# Among crystals that contain zinc, one crystal with the wanted minimum direct gap

Which of 14 crystals that contain zinc has a minimum direct gap of 1.6 eV, within 0.1 eV? The minimum direct gap is calculated with rev-vdW-DF2 in CP2K, one candidate at a time. Before these calculations, the structures were relaxed with r2SCAN, which is not the method used here.

Each candidate's mean atomic mass is known beforehand and given in the table.

| candidate | mean atomic mass (u) |
|---|---|
| MgSc4ZnO8 (F-43m) | 28 |
| ZnAl2GeN4 (Pm) | 31 |
| ZnAl2SnN4 (Pm) | 37 |
| Zn4TeSeS2 (P3m1) | 67 |
| Zn5TeSeS3 (Imm2) | 63 |
| ZnSnPbSe4 (I-4) | 101 |
| Zn3Te2Se (P3m1) | 88 |
| MgZnO2 (C2/m) | 30 |
| ZnS (wurtzite) | 49 |
| ZnSiPbSe4 (I-4) | 88 |
| ZnS (zinc blende) | 49 |
| HfZnAl2N4 (Pm) | 44 |
| ZnAl2SiN4 (Pm) | 25 |
| ZnS (R3m) | 49 |

Earlier results for crystals that contain zinc show that those with a higher mean atomic mass mostly have a smaller minimum direct gap. This guides the choice of candidates.

Starting with ZnAl2SnN4, the result is 1.0 eV. The result falls short of the target, so the search turns to a lower mean atomic mass. With ZnAl2SiN4, whose mean atomic mass is 25 u, the value is 2.6 eV. The last two results, joined by a straight line, point to a mean atomic mass near 32 u. The closest remaining candidate, ZnAl2GeN4 (31 u), gives 1.6 eV. This lies within the tolerance of the target, and the crystal is the one looked for. The search ends after three runs.